Among 14 crystals with the antifluorite structure, which has an elastic constant C12 of 51.3 GPa, within 5.0 GPa? We calculate the elastic constant C12 for one candidate after another with PBEsol in Quantum ESPRESSO 7.5.

For each candidate, the volume per atom from earlier calculations is:

```
candidate,volume per atom (Å³)
Sr2Si,35.7
Rb2Se,41.8
Li2Se,17.5
Ga2Pt,17.3
Na2S,23.0
Cd2C,16.2
Li2S,15.1
K2S,32.5
Ir2Sb,18.0
Ga2Hg,21.7
Fe2Ni,13.1
Rb2O,24.9
Na2Te,31.8
Al2Pd,17.0
```

For crystals with the antifluorite structure, earlier results indicate that the elastic constant C12 is mostly lower where the volume per atom is larger. The choice of candidates follows this trend.

We begin with K2S and obtain 12.8 GPa. The result is below target, so a smaller volume per atom is called for. Rb2O has 24.9 Å³ and comes out at 9.3 GPa. The result for Rb2O moved away from the target, against the rule of thumb. The volume per atom is therefore not the only factor. The search continues. Since the value fell short of the target, the next candidate had a smaller volume per atom. This was Li2Se (17.5 Å³), which gave 18.9 GPa. This is too low, so a crystal with a smaller volume per atom is tried next: Fe2Ni, whose volume per atom is 13.1 Å³. It gives 143.6 GPa. Linear estimate from the last two points: a volume per atom of about 16.4 Å³. The closest remaining candidate is Cd2C, at 16.2 Å³, which gives 51.7 GPa. This crystal is the one sought, and the search ends.